Finding a prescribed electronic permittivity within crystals of space group I4/mmm that contain oxygen

Among 14 crystals of space group I4/mmm that contain oxygen, we seek one with an electronic permittivity of 4.6 (within 0.2). Candidates are calculated singly, with PBEsol in VASP, until one meets this. Earlier calculations give the band gap for every candidate, as set out in the following table.

```
candidate   band gap (eV)
Sr2HfO4             3.614
NaAgO               1.303
Sr2TiO4             1.973
La2TeO2             2.019
Ba2TiO4             1.770
Rb2Li2Br2O          2.042
Sr2SnO4             2.802
Na4Br2O             1.993
Ba2HfO4             3.330
Sr2ZrO4             3.154
Hf2N2O              1.840
Al2O3               4.310
Y2TeO2              1.009
Ta2O5               1.590
```

Among crystals of space group I4/mmm that contain oxygen, a larger band gap has mostly gone together with a lower electronic permittivity in earlier results, and this is used to choose among the candidates.

First, Na4Br2O is calculated, giving 3.1. The result is below the target. We therefore move to a smaller band gap and take Y2TeO2 (1.009 eV), which gives 7.4. From the last two results, a straight line suggests a band gap of about 1.650 eV. The remaining candidate closest to this is Ta2O5 (1.590 eV), giving 4.2. Assuming a straight line through the last two results gives an estimated band gap of 1.517 eV. Of the candidates still open, NaAgO, with 1.303 eV, is closest. It gives 4.7. This crystal meets the requirement, and the search is complete.